# Biaxial strain in the (001) plane as a means of fixing the strain normal to the plane of Ni3PtSiGe3 (Pm)

Aim: to find the biaxial strain in the (001) plane at which the strain normal to the plane of Ni3PtSiGe3 (Pm) reaches -0.81 %, within 0.20 %. Method: PBEsol calculations in VASP. Only the settings -1.6, -0.8, +0.8 and +1.6 % are available for the calculations.

First setting: -1.6 %. Result: 1.81 %.

At this stage the result is too high, and a crystal that is stretched in a plane usually gets thinner across it. Setting +0.8 % is therefore run next. It gives -0.86 %.

This is within the tolerance, and the search ends.

An interpolation between runs places the exact value of -0.81 % at about +0.755 %.